Which of 12 crystals that contain titanium has a density of 8.7 g/cm³, within 0.2 g/cm³? The density is calculated with PBEsol in VASP 6.6.1, one candidate at a time.

For all candidates, the mean atomic mass is known in advance:

\begin{tabular}{lr}
\hline
candidate & mean atomic mass (u) \\
\hline
TiVGe2 (Cmmm) & 61 \\
Ti2PbC (P6\_3/mmc) & 79 \\
SrMgHfTiO6 (F-43m) & 43 \\
TiGeC2 (P6\_3mc) & 36 \\
Ti2SeN2 (Cmc2\_1) & 41 \\
TiRu6W (P4/mmm) & 105 \\
La2TiCoO6 (P4/mmm) & 48 \\
Ti2Cu (I4/mmm) & 53 \\
SrSc2TiO6 (R32) & 32 \\
TiZnF6 (R-3) & 28 \\
TiTaNb2O8 (Pmmm) & 45 \\
TiAlBi2O6 (Fm-3m) & 59 \\
\hline
\end{tabular}

Earlier results for crystals that contain titanium show that those with a higher mean atomic mass mostly have a higher density. This guides the choice.

For the first candidate, SrSc2TiO6, the calculation gives 4.3 g/cm³.

The result is below the target. We therefore turn to a crystal with a higher mean atomic mass, namely TiVGe2 (61 u), and obtain 6.9 g/cm³.

The linear estimate from the last two results is a mean atomic mass of about 81 u. Of the crystals left, Ti2PbC, at 79 u, is nearest, and it gives 8.6 g/cm³.

This is the crystal we were looking for, so the search ends here.